This search looks for the biaxial strain in the (0001) plane giving Cd2PI (R3m) a density of 5.13 g/cm³, with a tolerance of 0.01 g/cm³. Each run is a PBE+D3 calculation in GPAW. Only -1.5, -1, -0.5 and 0 % are on offer as run settings.

At 0 % the calculation returns 5.05 g/cm³.
Because stretching a crystal usually lowers its density, and the current value is too low, -0.5 % is the setting to try next. It gives 5.09 g/cm³.
Drawing a straight line through the last two points puts the target near -1.00 %. We run the nearest available setting, -1 %, and get 5.13 g/cm³.
That is within the tolerance of the target, so the search stops here after three runs.